A survey of films with (0001) faces for a chosen work function

To find which of 16 films with (0001) faces reaches a work function of 4.42 eV within 0.07 eV, the candidates are calculated one after another with VASP 6.6.1 at the LDA level.

The table below lists the mean nearest-neighbour distance of each candidate, taken from earlier calculations.

```
candidate        crystal structure                     film  mean nearest-neighbour distance (Å)
Te(0001)                    P3_221                   21.8 Å                                 2.88
GaP(0001)                     R-3m                   12.6 Å                                 2.30
In2Ni2Ge(0001)                   –  10 Å, Ge at the surface                                 2.50
Mg3Sn(0001)               P6_3/mmc                   12.8 Å                                 3.06
Ni(0001)                       hcp                   12.1 Å                                 2.41
Ti3Pb(0001)               P6_3/mmc                    4.7 Å                                 2.70
FeNi(0001)                       –   8 Å, Fe at the surface                                 2.41
La3Sc(0001)               P6_3/mmc                    5.7 Å                                 3.25
AlIn2Ni2(0001)                   –  10 Å, Al at the surface                                 2.49
AlCoW(0001)                 P3_112                    8.5 Å                                 2.47
Al3Ni2(0001)                 P-3m1                    9.8 Å                                 2.38
Mg3Cd3Sn2(0001)                  –  10 Å, Cd at the surface                                 3.07
MoSi2(0001)                 P6_222                   10.9 Å                                 2.48
In3Ni2(0001)                 P-3m1                   10.5 Å                                 2.59
Ti(0001)                       hcp                   15.8 Å                                 2.73
Ni3Sn(0001)               P6_3/mmc                    4.2 Å                                 2.45
```

Earlier results for films with (0001) faces show that those with a larger mean nearest-neighbour distance mostly have a smaller work function, and this trend guided the choice of candidates.

1. The first calculation, for Mg3Cd3Sn2(0001), returns 4.23 eV.
2. Since the target is undershot, the next candidate is Mg3Sn(0001), whose mean nearest-neighbour distance is smaller at 3.06 Å, and it returns 3.76 eV.
3. Contrary to the guiding rule, the result for Mg3Sn(0001) lies further from the target, so factors other than the mean nearest-neighbour distance also play a part. As the result falls short of the target, the search turns to a crystal with a smaller mean nearest-neighbour distance, namely Ti3Pb(0001) (2.70 Å), and obtains 4.44 eV.

This value matches the target of 4.42 eV within the tolerance, so this crystal is the one sought.